**Searching crystals of space group R-3m that contain selenium for a target volume per atom**

We search 9 crystals of space group R-3m that contain selenium for a volume per atom of 30.69 Å³, within 0.30 Å³, calculating one candidate at a time with r2SCAN+D3(BJ) in GPAW.

The mean atomic mass is known for each crystal, and we list it below:

| candidate | mean atomic mass (u) |
|---|---|
| Bi2Se3 | 131 |
| In2Se3 | 93 |
| HfSe2 | 112 |
| Bi2TeSe2 | 141 |
| TaSe2 | 113 |
| Sb2Te2Se | 116 |
| Se | 79 |
| GaSe | 74 |
| GeSe2 | 77 |

For crystals of space group R-3m that contain selenium, earlier results tell us something useful: when the mean atomic mass is higher, the volume per atom is mostly larger too. So we let the mean atomic mass steer the search.

Our first calculation, for Se, gives a volume per atom of 25.71 Å³. That lands too low. We choose Sb2Te2Se, which has a higher mean atomic mass of 116 u, and get 30.67 Å³. This crystal fits 30.69 Å³, and the search ends here after two runs.